Tuning the density of YCo5 (P6/mmm) by biaxial strain in the (10-10) plane

Target: a density of 7.709 g/cm³ for YCo5 (P6/mmm), within 0.005 g/cm³. Setting varied: biaxial strain in the (10-10) plane. Method: MACE-MPA-0 in MACE 0.3.16. For this question, the choice is limited to -1.5, -1, -0.5 and 0 %, since those are the only settings at which runs are possible.

At 0 %, the result is 7.675 g/cm³. The current value is too low, and stretching a crystal usually lowers its density. This points to -0.5 % as the next setting. The run gives 7.709 g/cm³. This falls inside the tolerance, so no further runs are needed. In total the search took two runs.